# Screening of crystals of the WC type for a wanted density

The search concerns 16 crystals of the WC type, of which one with a density of 6.130 g/cm³ (within 0.200 g/cm³) is wanted. Each density is calculated separately with SevenNet-l3i5 in SevenNet. The mean atomic mass of each candidate is already known and is listed below.

```
candidate  mean atomic mass (u)
ZrHf                     134.86
NbC                       52.46
RuMo                      98.51
LiPd                      56.68
AlCo                      42.96
CuRh                      83.23
MoN                       54.98
CoPd                      82.68
MoAs                      85.44
VN                        32.47
FeNi                      57.27
TiAl                      37.42
CrN                       33.00
CoPt                     127.01
CoNi                      58.81
NbN                       53.46
```

It is known from earlier results for crystals of the WC type that the density is mostly higher when the mean atomic mass is higher. The search is directed accordingly. The search starts with CoPd, giving 10.174 g/cm³. Too high a value is obtained, so the search moves to a lower mean atomic mass. For CrN, with 33.00 u, the result is 6.773 g/cm³. As the value is too high, VN is calculated next, its mean atomic mass being lower at 32.47 u. The result is 6.249 g/cm³. The target value of 6.130 g/cm³ is reached with this crystal, after three runs in total.